Search over the biaxial strain in the (10-10) plane for YSc2Al2N5 (R3m), target density 4.554 g/cm³, tolerance 0.007 g/cm³. Method PBE, program VASP. The calculations can be done at -0.75, 0, +0.75 and +1.5 % and at no other settings.

The first calculation, at 0 %, yields 4.598 g/cm³. Current value: too high. Since stretching a crystal usually lowers its density, the next setting is +1.5 %. Result: 4.504 g/cm³. A straight line through the last two runs reaches the target at about +0.70 %. Nearest available setting +0.75 %: 4.551 g/cm³. That meets the target 4.554 g/cm³ within tolerance. Search stopped after three runs.